For Ce2AsICl2 (P4mm), the task is to tune the strain along [001] under uniaxial stress until the mean nearest-neighbour distance is 2.975 Å to within 0.002 Å. The calculations were done with PBEsol in GPAW. Only 0, +1, +2 and +3 % are available as settings for the runs, so intermediate values can't be checked directly.

At 0 %, the first calculation comes out at 2.968 Å.

The current value is too low, and stretching a crystal usually moves its atoms apart. That makes +2 % the sensible next step. It gave 2.990 Å.

From the last two runs, a linear estimate gives about +0.6 %. The next run is at +1 %, the closest setting available, and it gives 2.979 Å.

So the search ends without a match. The results for 0 % and +1 % bracket 2.975 Å, but both are outside the tolerance. The nearest is +1 % at 2.979 Å, and a linear interpolation suggests the target would be reached at about +0.6 %.